Searching sheets that contain indium for a chosen minimum direct gap

The task: find, among 15 sheets that contain indium, a crystal whose minimum direct gap is 1.86 eV, within 0.05 eV. Each candidate gets its own LDA calculation in GPAW.

Previous calculations supply the mean nearest-neighbour distance for all candidates, which the table shows.

| candidate | form | mean nearest-neighbour distance (Å) |
|---|---|---|
| ScInS3 | single layer | 2.505 |
| InSnBiTe4 | single layer | 2.989 |
| GaInS2 | 2 layers | 2.412 |
| InSbTe2S | single layer | 2.802 |
| InGeBiTe4 | single layer | 2.918 |
| GaInTeSe | single layer | 2.595 |
| InSnBiSe4 | single layer | 2.805 |
| InSe | 2 layers | 2.614 |
| InSbTeSe2 | single layer | 2.776 |
| In4TeSeS2 | single layer | 2.549 |
| In2SeS | single layer | 2.550 |
| ScInSe3 | single layer | 2.629 |
| In4Te2SeS | single layer | 2.617 |
| GaInSe2 | single layer | 2.527 |
| InBCO | single layer | 1.861 |

Among sheets that contain indium, a larger mean nearest-neighbour distance mostly goes with a smaller minimum direct gap, according to earlier results. This guides our next pick.

First we calculate GaInTeSe, which gives a minimum direct gap of 1.78 eV.

Since the value lies below the target, we move to a smaller mean nearest-neighbour distance and take In2SeS, at 2.550 Å. It yields 1.87 eV.

This crystal meets the requirement, and we end the search.